Take 10 crystals that contain vanadium. We look for a mean nearest-neighbour distance of 2.24 Å, with a tolerance of 0.03 Å. We calculate one crystal after another with SevenNet-0+D3(BJ) in SevenNet 0.13.0.

We do know the mean atomic mass of every candidate. The table lists it:

```
candidate         mean atomic mass (u)
Zr2TiVS8 (P-3m1)                  44.8
V4Cu2O11 (C2/m)                   29.8
VCu3S4 (P-43m)                    46.2
V4Ag2O11 (C2/m)                   35.0
Li2V4O11 (C2/m)                   23.2
VAgO3 (Fd-3m)                     41.4
NaVS3 (R3c)                       34.0
VCu3Te4 (P-43m)                   94.0
HfTi2VO8 (Cm)                     37.8
VCu3Se4 (P-43m)                   69.7
```

Earlier results for crystals that contain vanadium show a trend. Those with a higher mean atomic mass mostly have a larger mean nearest-neighbour distance. We use this to guide the choice. We calculate V4Ag2O11 first and get 1.80 Å. That is too low. So we want a crystal whose mean atomic mass is higher. We take VCu3Se4, with a mean atomic mass of 69.7 u. It gives 2.37 Å. Too high. We move to VCu3S4, whose mean atomic mass is lower at 46.2 u. That gives 2.24 Å. This is close enough to 2.24 Å. So this crystal is the one we wanted.